Among 10 crystals of the NiAs type, we look for a maximum zone-centre phonon frequency without LO shift of 165.0 cm⁻¹. A deviation of up to 20.0 cm⁻¹ is accepted. Candidates are calculated one by one with PBE, using Quantum ESPRESSO.

For every candidate, we already know the mean atomic mass:

| candidate | mean atomic mass (u) |
|---|---|
| RhBi | 156 |
| LiI | 67 |
| PtBi | 202 |
| BaO | 77 |
| AlN | 20 |
| NbN | 53 |
| SiGe | 50 |
| NiS | 45 |
| TiGe | 60 |
| PdBi | 158 |

For crystals of the NiAs type, a higher mean atomic mass mostly means a lower maximum zone-centre phonon frequency without LO shift. We use this to choose the next candidate.

First candidate: TiGe. Result: 304.5 cm⁻¹.

Above the target. Next candidate: BaO, with a higher mean atomic mass of 77 u. Result: 412.0 cm⁻¹.

This is further from the target, not closer. So mean atomic mass does not explain everything. The search continues after BaO. Since the result is too high, we choose a crystal with a higher mean atomic mass. This is PdBi, at 158 u. Its result is 170.8 cm⁻¹.

The result is within the tolerance of the target. We have found the crystal.